The aim is to find the thickness of a film with (110) faces at which NaNO2 (Imm2) has an electron affinity of 3.142 eV, to within 0.010 eV. The runs use r2SCAN in VASP 6.6.1. Only a fixed set of settings can be run here: 5.9, 8.9, 11.9 and 14.8 Å.

The search begins at 14.8 Å, with a result of 3.230 eV.

We started at the end of the range, and the result came out too high. That leaves settings on one side only. Next is 11.9 Å, which gives 3.229 eV.

That was the right way, though not far enough. A run further on, at 8.9 Å, gives 3.144 eV.

This meets the target, and we stop.